**Adjusting strain along [001] under uniaxial stress to obtain a given uniaxial stress for Ti2TaNbSi8 (Cm)**

This section determines the strain along [001] under uniaxial stress at which Ti2TaNbSi8 (Cm) attains a uniaxial stress of 0.829 GPa, within 0.200 GPa, using PBEsol calculations carried out in VASP. Calculations are available at -1, -0.5, +0.5 and +1 % and at no other settings.

A first calculation is made at +1 % and returns 1.628 GPa. So far the result is too high. It is known that more stretching needs more tensile stress, and this points the search toward -0.5 %. The value there is -0.856 GPa.

The linear estimate from the last two runs is about +0.52 %, and the nearest available setting, +0.5 %, yields 0.826 GPa. Since this falls within the tolerance, the search is complete.